Calculations with PBE in CP2K serve to find the strain along [0001] under uniaxial stress that brings the maximum zone-centre phonon frequency without LO shift of NbN (NiAs type) to 617.87 cm⁻¹, to within 1.00 cm⁻¹. Calculations are available only at 0, +0.8, +1.6 and +2.4 %, so the answer must be chosen from these settings.

The first run, at 0 %, gives 635.38 cm⁻¹.

The value from the first run, made at a limiting setting, exceeds the target. The search therefore continues on the only side left, where +0.8 % gives 627.01 cm⁻¹.

The last two points, joined by a straight line, meet the target at roughly +1.67 %. The closest available setting is +1.6 %, with a result of 617.85 cm⁻¹.

This agrees with the target of 617.87 cm⁻¹ within the tolerance, so the search ends after three runs.

A complete list of the runs, in the order they were made, appears in the table below.

| strain (%) | max. phonon at Γ, no LO shift (cm⁻¹) |
|---|---|
| 0 | 635.38 |
| 0.8 | 627.01 |
| 1.6 | 617.85 |